We're searching for the thickness of a film with (10-10) faces that gives Ta2C (CdI2 type) a surface energy of 3.920 J/m², plus or minus 0.003 J/m², by running PBEsol in VASP 6.6.1 at several settings. Runs exist for 5.4, 8, 10.7 and 13.4 Å. Those are the only settings we can pick from.

Starting at 10.7 Å, the result is 3.928 J/m². That's over the target, and a single run doesn't show the direction. So we try 13.4 Å, and that gives 3.946 J/m². That step went the wrong way, so we go to the other side, to 5.4 Å. It gives 3.829 J/m². The target lies between the results at 5.4 Å and 10.7 Å, so we try 8 Å, which sits between them. It gives 3.921 J/m². This is close enough to the target of 3.920 J/m², and we can stop.